Among 13 crystals that contain indium, one is wanted with a mean nearest-neighbour distance of 3.307 Å, give or take 0.030 Å. The mean nearest-neighbour distance comes from PET-OMat-S calculations in UPET, run for one candidate at a time. The table below gives the known mean atomic mass for each candidate.

| candidate | mean atomic mass (u) |
|---|---|
| Cs6InAs3 (P2_1/m) | 113.70 |
| Ga3In4P7 (R3m) | 63.23 |
| AlGa4InAs3P3 (P1) | 61.53 |
| In2Ni3Cu (P-6m2) | 78.21 |
| InCuO2 (R-3m) | 52.59 |
| InNi3Cu3Sn (Pmm2) | 75.03 |
| GaIn3N4 (R-3m) | 58.78 |
| Al3In3P2N4 (Cm) | 45.28 |
| Al3Ga4InSb4As4 (Pm) | 78.84 |
| AlIn4As3P2 (I-4m2) | 77.30 |
| GaIn2FeS6 (P-6m2) | 54.76 |
| LiIn2Rh (Heusler) | 84.87 |
| Ti2In (I4/mmm) | 70.18 |

In earlier results for crystals that contain indium, the ones with a higher mean atomic mass mostly had a larger mean nearest-neighbour distance as well. This serves as a guide for the search. A first calculation for InCuO2 yields a mean nearest-neighbour distance of 1.935 Å. To bring the value up, a crystal with a higher mean atomic mass is needed. Cs6InAs3, with a mean atomic mass of 113.70 u, gives 3.298 Å. That is close enough to 3.307 Å, which makes this the crystal the search was after.